**Finding the biaxial strain in the (0001) plane at which SiC (P6_3mc) reaches a target effective electron mass**

At what biaxial strain in the (0001) plane is the effective electron mass of SiC (P6_3mc) 0.504 mₑ, to within 0.007 mₑ? We find out with PBE calculations in VASP. Runs are possible only at -3, -1.5, 0, +1.5 and +3 %.

The first run, at -3 %, gives 0.631 mₑ. The first run sits at an end of the available range, and its value is too high. This leaves settings on one side only. The next run uses 0 % and gives 0.501 mₑ. With this result inside the tolerance, the search ends. It takes two runs in all.